A target band gap among crystals of four elements

The workflow calculates the band gap of 14 crystals of four elements, one at a time. It stops when a result lies within 0.200 eV of 2.038 eV. The calculations use HSE06+D3(BJ)-ATM in the unnamed plane-wave code. Structure relaxation was done in a separate step with r2SCAN. The search uses the known mean atomic mass of each candidate, given below.

```
candidate     structure  mean atomic mass (u)
Bi4SbIO4           C2/m                114.86
Ba3ZrTi2O9         Amm2                 49.53
NaMgPO3            Cmcm                 21.04
Al10GaInAs12       Amm2                 56.39
Bi4PIO4            C2/m                105.78
KTi2BiO6          Fm-3m                 43.98
Mg5HgSe2S4           Cm                 50.69
NaMgBO3            C2/c                 17.68
Zn5HgSe2S4           Cm                 67.81
NaMgAlO3           C2/c                 20.38
Bi4AsIO4           C2/m                110.17
BaSrHf2O6          Imm2                 67.79
NaMgGaO3           C2/c                 27.50
Ag10SbPS8            Cm                 74.40
```

In earlier results for crystals of four elements, the mean atomic mass and the band gap mostly move in opposite directions. Candidates with a higher mean atomic mass are therefore expected to have a smaller band gap. This guides the choice.

NaMgGaO3 is calculated first. It gives 3.978 eV.

The target is lower than this result. The next choice is BaSrHf2O6, whose mean atomic mass is higher, at 67.79 u. It gives 5.488 eV.

The rule of thumb fails for BaSrHf2O6, whose result moved away from the target. This shows that the mean atomic mass does not explain everything. The search proceeds. Since the value is too high, the next crystal needs a higher mean atomic mass. Bi4SbIO4 has a mean atomic mass of 114.86 u. Its calculated value is 0.000 eV.

A linear estimate from the last two results points to a mean atomic mass of about 97.38 u. The closest remaining candidate is Bi4PIO4, with 105.78 u. Its result is 1.025 eV.

The value falls short of the target. A crystal with a lower mean atomic mass is chosen next: Ag10SbPS8, at 74.40 u. It gives 1.681 eV.

Since the value is too low, the next crystal needs a lower mean atomic mass. Zn5HgSe2S4 has a mean atomic mass of 67.81 u. Its calculated value is 1.925 eV.

Its result matches the target of 2.038 eV within the tolerance. This crystal is the one sought.